# Screening of crystals that contain cadmium for a target formation energy

This section searches 10 crystals that contain cadmium for one with a formation energy of -0.50 eV/atom to within 0.04 eV/atom, calculating the formation energy of each candidate in turn with PBEsol in Quantum ESPRESSO. Known mean atomic mass of the candidates:

```
candidate  structure  mean atomic mass (u)
In2CdGeO6      P-6m2                    51
AlCdAsSe         R3m                    73
CdGeP2         I-42d                    62
Cd3Se2S        I-4m2                    88
ZnCdHgSe3       P3m1                   103
Mg2ZnCdO4     P4/mmm                    36
Zn4CdO5           Cm                    45
Cd2HgS3       Cmc2_1                    87
Zn2CdO3       I4/mmm                    49
ZnCdC2O6         R32                    30
```

In earlier results for crystals that contain cadmium, mean atomic mass and formation energy mostly rise together, with a higher mean atomic mass corresponding to a higher formation energy. Candidates are chosen accordingly.

Run 1: ZnCdC2O6, formation energy -1.45 eV/atom. Since the result falls short of the target, the search turns to AlCdAsSe, whose mean atomic mass is higher, at 73 u. Its result is -0.49 eV/atom. With a deviation from -0.50 eV/atom inside the tolerance, this crystal is the one sought.